The task is to find which of 10 crystals that contain phosphorus has a band gap of 1.0 eV, to within 0.1 eV. We work through the candidates one by one. The calculations use G0W0@PBEsol in VASP. The structures used here come from an earlier relaxation with PBEsol.

For each candidate, the mean atomic mass is known in advance. The values are listed here.

| candidate | structure | mean atomic mass (u) |
|---|---|---|
| Mg2PCl | R3m | 29 |
| AlGa2P3 | I-4m2 | 43 |
| LiPN2 | I-42d | 16 |
| GaInAsP | I2_12_12_1 | 73 |
| NaCaP | P-62m | 31 |
| InBSbP | R3m | 70 |
| FePI | Pmn2_1 | 71 |
| AlBPN | P3m1 | 21 |
| AlIn2P3 | P3m1 | 58 |
| AlGa3P4 | P3m1 | 45 |

For crystals that contain phosphorus, earlier results show that the mean atomic mass and the band gap mostly move in opposite ways. So a higher mean atomic mass points to a smaller band gap. I chose candidates with this in mind.

The search begins with AlIn2P3. Its band gap is 1.9 eV. The result is above the target. The next candidate should have a higher mean atomic mass. We choose GaInAsP, at 73 u. It gives 1.0 eV. This is within the tolerance of the target. So this is the crystal we were looking for.